# Finding the biaxial strain in the (001) plane that sets the volume per atom of WMoO6 (P4/nmm)

We ask at which biaxial strain in the (001) plane the volume per atom of WMoO6 (P4/nmm) reaches 14.158 Å³, within 0.010 Å³. r2SCAN calculations in VASP 6.6.1 answer this. Calculations are available only at -1, -0.5, 0, +0.5 and +1 %.

At 0 %, the result is 14.081 Å³. Because stretching a crystal usually gives it more volume, a result that is too low points to +1 %. That setting gives 14.226 Å³. A straight line through the last two runs reaches the target at about +0.53 %. The nearest available setting is +0.5 %. It gives 14.152 Å³. This value is close enough to 14.158 Å³. The search is complete after three runs.

The table below lists all runs in the order in which they were made.

| strain (%) | volume per atom (Å³) |
|---|---|
| 0 | 14.081 |
| 1 | 14.226 |
| 0.5 | 14.152 |